The question here is which biaxial strain in the (001) plane brings the band gap of SnSiO4 (F222) to 2.46 eV within 0.01 eV. It is answered with PBE+D3(BJ) calculations in CP2K. At settings other than -3, -2, -1 and 0 %, no runs could be done.

We start at 0 %, which gives 2.58 eV. With the first run at the limit of the range and its value too high, only the settings on the far side were left to try. -1 % came next and gave 2.53 eV. From a straight line through the last two runs, the target should be reached near -2.4 %. The run at -2 %, the nearest available setting, gives 2.46 eV. This meets the target within the tolerance, which ended the search.